**Finding a crystal with a given formation energy among crystals of three elements**

Goal: among 12 crystals of three elements, find one whose formation energy is -0.5206 eV/atom within 0.1000 eV/atom. Method: MACE-MPA-0 calculations in MACE 0.3.16, one candidate after another.

Each candidate's mean nearest-neighbour distance is known from earlier calculations. The values are:

```
candidate	structure	mean nearest-neighbour distance (Å)
Cu2PtRh	I-4m2	2.66
HfNbO4	P4/mmm	2.19
HfTiSi4	Amm2	2.53
In4CN3	Pm-3m	2.35
Ti2Al3Co	P4mm	2.63
TaV3C4	P-6m2	2.03
Sr5Sb3O12	P-1	2.14
LuAl2N3	Immm	2.07
ScVAl2	Pmmm	2.72
ZrNi2Si2	I4/mmm	2.39
NbAsO4	P-4m2	2.04
CoAgW2	Pmmm	2.61
```

Earlier results for crystals of three elements show that those with a larger mean nearest-neighbour distance mostly have a higher formation energy. This rule guides the choice of the next candidate. The first candidate is HfNbO4. Its formation energy comes out as -3.0389 eV/atom. To raise the result, we choose a larger mean nearest-neighbour distance. The candidate ScVAl2 (2.72 Å) gives -0.2476 eV/atom. From the last two results, a straight line points to a mean nearest-neighbour distance near 2.67 Å. Cu2PtRh is nearest among those left, with 2.66 Å, and gives -0.0227 eV/atom. Against the expected tendency, Cu2PtRh moved the result away from the target. The mean nearest-neighbour distance alone does not determine the outcome. The search goes on. To lower the result, we choose a smaller mean nearest-neighbour distance. The candidate HfTiSi4 (2.53 Å) gives -0.5725 eV/atom. This matches the target of -0.5206 eV/atom within the tolerance, so this crystal is the one we are looking for.